At which biaxial strain in the (0001) plane does the volume per atom of Al2SbAs (R3m) come to 25.791 Å³? We accept results within 0.060 Å³. The calculations use r2SCAN in VASP 6.6.1. The runs are limited to -1.5, -0.75, 0, +0.75 and +1.5 %.

We begin with a run at 0 %. It gives 26.120 Å³.
The result was too high, so the setting had to change. From physics, stretching a crystal usually gives it more volume. This points to −1.5 %, which gave 25.535 Å³.
A linear estimate from the last two runs gives about −0.84 %. The closest setting we have is −0.75 %. The run there gives 25.827 Å³.
This is within the tolerance, and the search is finished.